Runs with PBEsol in SIESTA 5.4.2 are to find the biaxial strain in the (001) plane at which the minimum direct gap of Cr3WO12 (Pm) is 1.33 eV, within 0.01 eV. The input structures are rVV10 relaxed structures. Choice of setting is restricted to -1.5, 0, +1.5 and +3 %.

Run 1, at 0 %, gives 1.36 eV. Above target, direction unknown. Second run at +3 %: 1.28 eV.

By a linear estimate the target lies at about +1.1 %. Next run at +1.5 %, the nearest setting: 1.33 eV. This is within tolerance, and the search ends after three runs.